Selection by density of states near the Fermi level within crystals that contain cerium

The task is to identify, among 15 crystals that contain cerium, one with a density of states near the Fermi level of 3.0 states/eV per atom within 0.1 states/eV per atom. Calculations with PBEsol in VASP 6.6.1 are carried out for one candidate at a time.

The volume per atom of each candidate is known from earlier calculations and is listed below.

| candidate | structure | volume per atom (Å³) |
|---|---|---|
| CeLu2YO6 | R32 | 13.769 |
| CeAlSi | I4_1md | 20.825 |
| CeCdCuO4 | I4mm | 12.346 |
| CeBC | I4mm | 15.185 |
| Ce2ZnCu3 | Cm | 17.713 |
| CeZr | R-3m | 23.879 |
| Ce2SbO2 | I4/mmm | 19.490 |
| Ce2AuO4 | I4/mmm | 14.153 |
| Ce2CuO4 | I4/mmm | 12.906 |
| CeLuMgGe2 | Cmmm | 21.750 |
| Ce3Sn | Cu3Au type | 25.663 |
| CeCoRu | Imma | 15.752 |
| CeMnSbO | P4/nmm | 17.716 |
| Ce2GaSb4As | I4mm | 23.657 |
| Ce3Tl | Cu3Au type | 26.123 |

Earlier results for crystals that contain cerium show that those with a larger volume per atom mostly have a higher density of states near the Fermi level, and this guides the choice of candidates. The first candidate is CeZr, whose density of states near the Fermi level comes out as 2.3 states/eV per atom. The result lies below the target. Accordingly, Ce3Tl was selected, whose volume per atom of 26.123 Å³ is larger. Its calculation yielded 3.3 states/eV per atom. A linear estimate from the last two results suggests a volume per atom of roughly 25.450 Å³. The closest remaining candidate is Ce3Sn, with 25.663 Å³, whose calculation yielded 3.0 states/eV per atom. The result matches the target of 3.0 states/eV per atom, so this is the crystal that was looked for.